## A target maximum zone-centre phonon frequency without LO shift among crystals that contain scandium

This search covers 10 crystals that contain scandium. The target is a maximum zone-centre phonon frequency without LO shift of 630 cm⁻¹, within 40 cm⁻¹. SevenNet-0 calculations in SevenNet 0.13.0 are run for one candidate at a time.

For every candidate, the mean atomic mass is known in advance. It is listed below.

```
candidate           mean atomic mass (u)
GdScTe2 (R-3m)                       114
LaScAl2O6 (R32)                       33
ScMnNi2P2 (Pmn2_1)                    47
Sc2O3 (R3m)                           28
LuScO3 (P2/m)                         54
ScAu7Pt (Imm2)                       180
ScAlN2 (P3m1)                         25
ScB4N5 (R3m)                          16
LaLuSc2O6 (P4/mmm)                    50
ScInSi2O7 (C2)                        30
```

Within crystals that contain scandium, the mean atomic masses and maximum zone-centre phonon frequencies without LO shift from earlier results mostly move in opposite directions. A higher mean atomic mass thus points to a lower maximum zone-centre phonon frequency without LO shift. This guides which candidate is tried next. The first candidate is ScInSi2O7. Its maximum zone-centre phonon frequency without LO shift comes out as 1106 cm⁻¹. The value is above the target. The next candidate needs a higher mean atomic mass. GdScTe2 has 114 u and gives 200 cm⁻¹. This is too low. A crystal with a lower mean atomic mass is next: LaLuSc2O6, with 50 u. It gives 781 cm⁻¹. The target is estimated at a mean atomic mass of about 67 u by a straight line through the last two points, and LuScO3, with 54 u, is the closest remaining choice. It gives 607 cm⁻¹. This matches the target of 630 cm⁻¹ within the tolerance. It is the crystal that was sought.